Search among crystals that contain indium for a given effective hole mass

Task: among 11 crystals that contain indium, find one with an effective hole mass of 0.245 mₑ ± 0.060 mₑ. Candidates are calculated one by one with optB86b-vdW in VASP. Geometries: relaxed earlier with PBEsol.

Earlier calculations give the minimum direct gap of all candidates. They are collected in the following table.

<table>
<tr><th>candidate</th><th>minimum direct gap (eV)</th></tr>
<tr><td>AlInO3 (R-3c)</td><td>2.256</td></tr>
<tr><td>AlInS3 (R-3c)</td><td>1.318</td></tr>
<tr><td>InBiO3 (C2/m)</td><td>1.975</td></tr>
<tr><td>YScInN3 (I4mm)</td><td>0.653</td></tr>
<tr><td>LaScInBiO6 (Pm)</td><td>2.138</td></tr>
<tr><td>Al2GaInN4 (P3m1)</td><td>0.953</td></tr>
<tr><td>ScInN2 (R3m)</td><td>1.389</td></tr>
<tr><td>AlGa2In3P6 (P31m)</td><td>0.997</td></tr>
<tr><td>InAlN2 (R3m)</td><td>0.887</td></tr>
<tr><td>ScInN2 (I4_1/amd)</td><td>1.810</td></tr>
<tr><td>Lu3InN4 (I4/mmm)</td><td>0.680</td></tr>
</table>

In earlier results for crystals that contain indium, the effective hole mass is mostly larger where the minimum direct gap is larger. This was taken as a guide for the search among crystals that contain indium. The search begins with ScInN2 (I4_1/amd), which gives 0.533 mₑ. This is too high, so a crystal with a smaller minimum direct gap is taken next: ScInN2 (R3m), with 1.389 eV. It gives 0.940 mₑ. Contrary to expectation, ScInN2 (R3m) lies further from the target. So the minimum direct gap alone does not decide the outcome, and the search goes on. Since the result is too high, Lu3InN4 follows, its minimum direct gap being smaller at 0.680 eV. It gives 0.304 mₑ. This crystal is the one sought, and the search ends here.